# Exercise: the biaxial strain in the (001) plane that gives ThPd2Si2 (I4/mmm) a chosen density

Problem: for ThPd2Si2 (I4/mmm), which biaxial strain in the (001) plane brings the density to 9.464 g/cm³ within 0.010 g/cm³? Each trial is an AM05 calculation in VASP 6.6.1. Only the settings 0, +0.8, +1.6 and +2.4 % can be used for runs.

Start at 0 %: the result is 9.577 g/cm³. The value is too high. We know that stretching a crystal usually lowers its density, so +0.8 % is the setting to try, and it yields 9.503 g/cm³. Right direction, but not far enough. Going on to +1.6 % gives 9.437 g/cm³. Neither +0.8 % nor +1.6 % is within the tolerance, although 9.464 g/cm³ lies between their results. Of the two, +1.6 % is closer, with 9.437 g/cm³. Straight-line interpolation puts the target at about +1.27 %.

The table below collects each run in turn, from first to last.

| strain (%) | density (g/cm³) |
|---|---|
| 0 | 9.577 |
| 0.8 | 9.503 |
| 1.6 | 9.437 |